### Search over biaxial strain in the (0001) plane for a prescribed density of TiSi2C3 (P3m1)

Target: density of TiSi2C3 (P3m1) equal to 3.652 g/cm³, tolerance 0.008 g/cm³. Variable: biaxial strain in the (0001) plane. Method: LDA. Program: CP2K. Runs are available only at the following settings: -1.5, -0.75, 0, +0.75 and +1.5 %.

First run: setting 0 %, result 3.566 g/cm³. As stretching a crystal usually lowers its density, a value that is too low indicates on which side to continue. The next run uses -1.5 % and yields 3.652 g/cm³. The tolerance is met. No further runs are made.